At which biaxial strain in the (0001) plane does the density of Si2Ge3Sn (P3m1) come to 4.63 g/cm³, within 0.01 g/cm³? The following runs with PBEsol in GPAW 26.7.0 settle this. The available settings are -0.5, 0, +0.5 and +1 %. Calculations at any other setting cannot be requested.

The search begins with a run at 0 %, which gives 4.59 g/cm³. The current value is too low. Since stretching a crystal usually lowers its density, the next setting has to lie on the side that corrects this, which is -0.5 %. It gives 4.63 g/cm³. That is close enough to 4.63 g/cm³ to fall within the tolerance, and the search stops after two runs.